Calculations with HSEsol in the unnamed code are used to identify which of 11 crystals of three elements has a minimum direct gap of 1.6 eV, to within 0.1 eV. They are done one candidate at a time. The crystal structures had been relaxed with PBEsol before these calculations. The following table gives the known mean atomic mass of every candidate.

| candidate | structure | mean atomic mass (u) |
|---|---|---|
| GaBP2 | P3m1 | 35.6 |
| MgZn3O4 | R3m | 35.6 |
| Al2InN3 | P-3m1 | 35.1 |
| CdSnP2 | I-42d | 73.3 |
| Cu4SnP10 | R3m | 45.5 |
| Mg3Zn2O5 | R-3m | 28.4 |
| Mg5ZnSe6 | P4/mmm | 55.1 |
| Zn5CdO6 | P3m1 | 44.6 |
| InBiF4 | Cmmm | 66.6 |
| BeAgN | P2_1/c | 43.6 |
| Si2CO6 | C222 | 18.2 |

Among crystals of three elements, a higher mean atomic mass has mostly been found together with a smaller minimum direct gap in earlier results. The search makes use of this.

We begin with BeAgN, which gives 2.2 eV. Since the value lies above the target, Cu4SnP10 follows, with its higher mean atomic mass of 45.5 u. It yields 1.4 eV. Too low. We move to a lower mean atomic mass and take Zn5CdO6, whose mean atomic mass is 44.6 u. The result is 1.6 eV. The result falls within the tolerance, and the search among the crystals stops here after three runs.